We look for a crystal among 10 gallium vacancies whose defect formation energy is 3.9 eV, to within 0.1 eV. Each candidate is calculated in turn, using PET-MAD-S 1.6+D3(BJ) in UPET.

The table below gives the outward shift of the neighbours of each candidate, taken from earlier calculations.

| candidate | crystal structure | defect | mean outward shift of neighbours (Å) |
|---|---|---|---|
| Ga4SeS3 | P3m1 | Ga vacancy (site 1 of 4), cell of 31 atoms | −0.634 |
| GaSb | zinc blende | Ga vacancy, cell of 31 atoms | −0.325 |
| Ga7Sb4As3 | Cm | Ga vacancy (site 4 of 7), cell of 27 atoms | −0.290 |
| GaInTeSe | P3m1 | Ga vacancy (next to 1 Ga and 3 Se), cell of 31 atoms | −0.450 |
| Sc3AlGa2N6 | C2/m | Ga vacancy, cell of 35 atoms | 0.121 |
| GaS | R-3m | Ga vacancy, +2.4% biaxial strain in the (0001) plane, cell of 63 atoms | −0.597 |
| GaAlSb2 | Pm | Ga vacancy (site 2 of 3), cell of 23 atoms | −0.250 |
| Ga2In2Se3S | P3m1 | Ga vacancy (site 2 of 2), cell of 31 atoms | −0.586 |
| GaIn3Se4 | P3m1 | Ga vacancy, cell of 31 atoms | −0.562 |
| GaCuSe2 | I-42d | Ga vacancy, cell of 31 atoms | −0.160 |

For gallium vacancies, earlier results link the outward shift of the neighbours and the defect formation energy. Where the outward shift of the neighbours is larger, the defect formation energy is mostly higher. This guides the selection. The search begins with the Ga vacancy in Ga7Sb4As3, which gives a defect formation energy of 2.4 eV. Too low, so we move to a larger outward shift of the neighbours. The candidate is the Ga vacancy in Sc3AlGa2N6, at 0.121 Å. The calculation yields 6.4 eV. From a linear estimate through the last two points, the target lies at an outward shift of the neighbours of about −0.136 Å. The Ga vacancy in GaCuSe2, at −0.160 Å, comes closest and returns 2.5 eV. The search ends here without a match. The results so far and the search rule place the wanted crystal at an outward shift of the neighbours between −0.160 Å and 0.121 Å. None of the untried candidates has an outward shift of the neighbours in that range. The closest result was that of the Ga vacancy in GaCuSe2, at 2.5 eV.